# Searching crystals that contain copper for a given elastic constant C13

Which of 12 crystals that contain copper has an elastic constant C13 of 58 GPa, within 3 GPa? The elastic constant C13 is calculated for one candidate at a time with SevenNet-0 in SevenNet 0.13.0.

For each candidate, the volume per atom is already known from previous calculations. The table below shows these values.

\begin{tabular}{lrr}
\hline
candidate & structure & volume per atom (Å³) \\
\hline
Co2CuAg & P-6m2 & 13.2 \\
SrYCuAgO5 & P4mm & 13.9 \\
Nb2Cu3Ag & P3m1 & 15.5 \\
CuSbTe2 & P-4m2 & 33.1 \\
Ga2CuPSe2 & I-4m2 & 21.9 \\
CuAsTe2 & R-3m & 23.4 \\
Al2CuPt & P3m1 & 15.1 \\
CoCu6Ag & P4/mmm & 12.6 \\
AlCuTe2 & P3m1 & 28.0 \\
InCuO2 & P6\_3/mmc & 14.2 \\
Zr3Ga2Cu4 & P-62m & 16.2 \\
Co5Cu3 & R-3m & 11.4 \\
\hline
\end{tabular}

Among crystals that contain copper, a larger volume per atom has in earlier results mostly gone together with a lower elastic constant C13. The search draws on this tendency. The first candidate is Nb2Cu3Ag. Its elastic constant C13 comes out as 83 GPa. Since the value is too high, the next candidate should have a larger volume per atom. For Ga2CuPSe2 (21.9 Å³), the result is 57 GPa. This lies within the tolerance. This crystal is the one that was sought.